The aim here is to find the pressure at which GeO2 (rutile) has a density of 6.234 g/cm³ to within 0.010 g/cm³. We address this with PET-OMAD-S+D3(BJ) in UPET 0.3.1. Runs are available at 0, 2, 4 and 8 GPa and at no other settings.

At 8 GPa, the starting point, the result is 6.432 g/cm³. The value so far is too high. Since pressure raises the density, the next run moved to 2 GPa, which gave 6.281 g/cm³. From a straight line through the last pair of results, the target should be reached near 0.1 GPa. The nearest setting available to us is 0 GPa, and it yields 6.228 g/cm³. This is close enough to 6.234 g/cm³ to satisfy the tolerance, and the search stops at this point.